Finding a crystal with a given density among crystals of space group R-3c

We look for a crystal among 12 crystals of space group R-3c whose density is 9.0 g/cm³, to within 0.1 g/cm³. Candidates are calculated one by one with MACE-MPA-0+D3(BJ) in MACE.

The mean atomic mass of each candidate is already known and is listed below.

```
candidate  mean atomic mass (u)
NaNO3                        17
In2O3                        56
AlGaO3                       29
Ga2O3                        37
LuGaO3                       59
Lu2S3                        89
LaAlO3                       43
Y2O3                         45
Al2O3                        20
GdAlO3                       46
NbCuO3                       41
LiNbO3                       30
```

For crystals of space group R-3c, earlier results suggest that a higher mean atomic mass usually comes with a higher density, and the search follows this.

1. For the first candidate, LaAlO3, the density comes out as 6.5 g/cm³.
2. Too low. Moving to a higher mean atomic mass, the search takes LuGaO3, at 59 u, which returns 9.0 g/cm³.

So this is the crystal that was looked for, and no further candidates need to be checked.